## The strain along [001] under uniaxial stress that brings MgPbO2 (P4/nmm) to the wanted uniaxial stress

For MgPbO2 (P4/nmm), I look for the strain along [001] under uniaxial stress at which the uniaxial stress comes to -0.5 GPa, within 0.1 GPa, using LDA in SIESTA. Keep in mind that the setup allows -1.6, -0.8, +0.8 and +1.6 % and nothing else.

The first result, at +0.8 %, is 0.3 GPa. So far the value comes out too high. I choose -1.6 % next because more stretching needs more tensile stress, and it gives -0.5 GPa. That result is close enough to -0.5 GPa, and the search ends after two runs.